# Which of the crystals that contain germanium meets a set band gap

Using GPAW with LDA, we calculate the band gap of 15 crystals that contain germanium one at a time, until one reaches 0.5 eV within 0.1 eV. Prior to these calculations, each structure was relaxed using PBE.

The table below lists the mean atomic mass of each candidate, which is already known.

```
candidate,mean atomic mass (u)
Si6Ge9Sn (P3m1),58.8
Ge6Sn3Te3Se4S2 (Cm),86.4
ZnGeN2 (P2_1/c),41.5
HfSiGeN4 (Pm),47.9
MgCo4Ge (P-6m2),55.4
Sc2GeSe2S2 (Imm2),54.9
HfTi2GeO8 (P2/m),39.6
SiGeN2O (Cc),28.9
SiGeO4 (P2_1/c),27.5
ZrHfNbGeO8 (P222),46.9
WMoSi2Ge2 (Cmmm),80.2
NbGe2B (R3m),62.2
Si2GeO6 (C2),25.0
ZrSi3Ge4 (P3m1),58.2
Zr3GeO8 (P2/m),39.5
```

Guiding the search is a trend seen earlier in crystals that contain germanium, whose members with a higher mean atomic mass mostly show a smaller band gap. First up is NbGe2B: 0.0 eV. Too low. Moving to a lower mean atomic mass, we try MgCo4Ge (55.4 u) and get 0.0 eV. Since the result falls short, the next pick has a lower mean atomic mass: HfSiGeN4 at 47.9 u, yielding 1.9 eV. A straight line through the last two results puts the target at a mean atomic mass of about 53.4 u. Of the candidates left, Sc2GeSe2S2 comes nearest with 54.9 u, and it gives 0.5 eV. With this result, the crystal that was looked for is found after four runs.